The question is which of 10 crystals that contain mercury reaches a band gap of 0.236 eV to within 0.050 eV. Candidates are calculated one after another with WC in Quantum ESPRESSO. The crystal structures had been relaxed beforehand with r2SCAN.

The candidates with their known mean atomic mass are as follows.

| candidate | mean atomic mass (u) |
|---|---|
| Mg2Cd2HgTe2Se3 (P1) | 96.61 |
| Zn4Hg2TeSe5 (P3m1) | 98.76 |
| Cd5HgS6 (P3m1) | 79.58 |
| ZnHgTeS (R3m) | 106.41 |
| HgSn2C3N6 (C2/m) | 46.51 |
| Zn5HgS6 (P3m1) | 59.99 |
| AgHgAsS3 (Cc) | 79.93 |
| Mg2Cd2HgTe5 (C2) | 111.20 |
| Y3Mg3Ag2Hg (Amm2) | 84.00 |
| Hg5Te4Se (I-4m2) | 159.23 |

Among crystals that contain mercury, earlier calculations indicate that a higher mean atomic mass usually goes with a smaller band gap, and the search is guided accordingly.

1. Candidate 1: Zn4Hg2TeSe5. Result: 0.000 eV.
2. Since the value lies below the target, AgHgAsS3 is chosen for its lower mean atomic mass of 79.93 u. Its result is 1.161 eV.
3. Joining the two latest results by a straight line places the target near a mean atomic mass of 94.93 u. Mg2Cd2HgTe2Se3, with 96.61 u, is the nearest remaining candidate and yields 0.777 eV.

Search concluded without a match. On the results so far and the selection rule, the sought crystal should have a mean atomic mass between 96.61 u and 98.76 u, yet none of the remaining candidates falls within that interval. The closest value obtained was that of Zn4Hg2TeSe5, at 0.000 eV.